# Finding a target band gap among crystals of three elements

We look for a band gap of 2.876 eV, within 0.070 eV, among 12 crystals of three elements. Each candidate is calculated in turn with vdW-DF-cx in VASP. Before these calculations, the structures had been relaxed with r2SCAN. The mean atomic mass of each candidate is already known and is listed below.

| candidate | mean atomic mass (u) |
|---|---|
| SrBi2O6 (P-31m) | 67 |
| Co2Ni5Pt (I4/mmm) | 76 |
| YVS4 (I4_1/amd) | 45 |
| BiFeO3 (R3c) | 63 |
| ZrRuAs (P-62m) | 89 |
| Nb4As3P (P1) | 78 |
| Be4HgTe5 (I-4) | 87 |
| LuAuSi (P-6m2) | 133 |
| Pt6RhIr (P-6m2) | 183 |
| Y2CdS4 (spinel) | 60 |
| K3SbO4 (P-43n) | 38 |
| ScInN2 (C2/m) | 47 |

To choose among the candidates, we use what earlier results show for crystals of three elements: a higher mean atomic mass mostly comes with a smaller band gap. First calculated: Nb4As3P, giving 0.000 eV. The value falls short, so the next choice is K3SbO4, with a lower mean atomic mass of 38 u. It comes out at 2.835 eV. Since this lies within the tolerance, the search ends with this crystal.